At which biaxial strain in the (0001) plane does the maximum atomic spin moment of CrFe3O6 (R3) come to 3.508 μB, within 0.005 μB? Runs with PBE in Quantum ESPRESSO 7.5 were made to find out. Only the settings -2, -1, 0, +1 and +2 % were available for the runs.

The run at −2 % came first and gave 3.408 μB. After the first run at an extreme setting gave a value that was too low, the search was limited to settings on one side. The result for 0 % was 3.460 μB. A linear estimate from the last two runs put the target at about +1.8 %. The run was made at +2 %, the nearest available, and gave 3.505 μB. This was within the tolerance, and the search ended after three runs.